ZrNi2Si2 (I4/mmm): the share of Si replaced by Ga that gives a wanted lattice parameter c

Using SevenNet 0.13.0 and SevenNet-0, we sought the share of Si replaced by Ga at which the lattice parameter c of ZrNi2Si2 (I4/mmm) comes to 9.82 Å, with a tolerance of 0.01 Å. The possible settings are 0, 5.56, 10 and 25 %, and no others.

At 0 %, the starting value is 9.75 Å. Since the first run was already at an end of the range and came out too low, all remaining settings lie on one side. 5.56 % is next and gives 9.79 Å. From a straight line through the last two runs, the estimate is 9.7 %. The run at 10 %, nearest to it, gives 9.82 Å. The result is within tolerance, which ends the search after three runs.